Screening crystals that contain tin for a target density

Which of 12 crystals that contain tin has a density of 4.958 g/cm³, within 0.200 g/cm³? The density is calculated with PBE in GPAW 26.7.0, one candidate at a time.

The mean atomic mass of each candidate, known beforehand, is listed below.

```json
[
  {"candidate": "Zr3Mn3Sn2", "structure": "P-6m2", "mean atomic mass (u)": 84.49},
  {"candidate": "Ba2TiSnO6", "structure": "Fm-3m", "mean atomic mass (u)": 53.72},
  {"candidate": "La2In3Sn2Pb", "structure": "Pmmm", "mean atomic mass (u)": 133.36},
  {"candidate": "CuAgSn2", "structure": "P-3m1", "mean atomic mass (u)": 102.21},
  {"candidate": "CdSi2SnO7", "structure": "C2", "mean atomic mass (u)": 36.30},
  {"candidate": "Li4Mg2SnPb", "structure": "R-3m", "mean atomic mass (u)": 50.28},
  {"candidate": "MgSnO3", "structure": "cubic perovskite", "mean atomic mass (u)": 38.20},
  {"candidate": "Cu3Sn", "structure": "P6_3/mmc", "mean atomic mass (u)": 77.34},
  {"candidate": "Mn2CoSnO6", "structure": "R3", "mean atomic mass (u)": 38.35},
  {"candidate": "Mn6GeSnC2", "structure": "P4/mmm", "mean atomic mass (u)": 54.50},
  {"candidate": "InNiCuSn", "structure": "Pmn2_1", "mean atomic mass (u)": 88.94},
  {"candidate": "Zn3AlPt3Sn", "structure": "Amm2", "mean atomic mass (u)": 115.88}
]
```

In earlier results for crystals that contain tin, mean atomic masses and densities mostly rise together: a higher mean atomic mass, a higher density. The selection follows this trend. The calculation for Cu3Sn, the first candidate, yields 8.755 g/cm³. Since that is too high, MgSnO3, with a lower mean atomic mass of 38.20 u, is next. Result: 4.900 g/cm³. This crystal matches the target value 4.958 g/cm³, so the search stops after two runs.